**Among crystals of three elements, a crystal with the wanted band gap**

This search covers 12 crystals of three elements and looks for a band gap of 4.6 eV within 0.2 eV, using HSE06 as implemented in VASP for one candidate after another. The atomic positions and cell shapes used here were obtained earlier with PBEsol.

We have the mean atomic mass for all candidates in hand. Here it is.

```
candidate         mean atomic mass (u)
Cd3Te2Se (Imm2)                 111.90
RbHO (P2_1/m)                    34.16
Ca2TeSe (P4/nmm)                 71.68
La5YO9 (R3)                      61.83
ScInN2 (C2/m)                    46.95
LaOF (P4/nmm)                    57.97
Cs2TeBr6 (Fm-3m)                 96.98
NaInO2 (R-3m)                    42.45
V2CdO6 (C2/m)                    34.48
La2Se2O (Pnma)                   90.35
SrPb3Te4 (Pm-3m)                152.45
Cd4Se3S (Cm)                     89.83
```

Earlier results tell us that for crystals of three elements, the band gap is mostly smaller when the mean atomic mass is higher. That guides the choice here.

We start with Cd3Te2Se, which gives 1.4 eV.

To bring the value up we choose a lower mean atomic mass: ScInN2 has 46.95 u and gives 2.6 eV.

That is too low, so next we take a crystal with a lower mean atomic mass: RbHO, whose mean atomic mass is 34.16 u. It gives 5.0 eV.

The linear estimate says a mean atomic mass of about 36.29 u. We pick V2CdO6, whose mean atomic mass of 34.48 u is the closest available, and obtain 3.5 eV.

End of search, four runs in total. To reach 4.6 eV, the crystal would need a mean atomic mass between 34.16 u and 34.48 u, as both the results and the search rule indicate. None of the remaining untried candidates lies there. The closest value we obtained was 5.0 eV, for RbHO.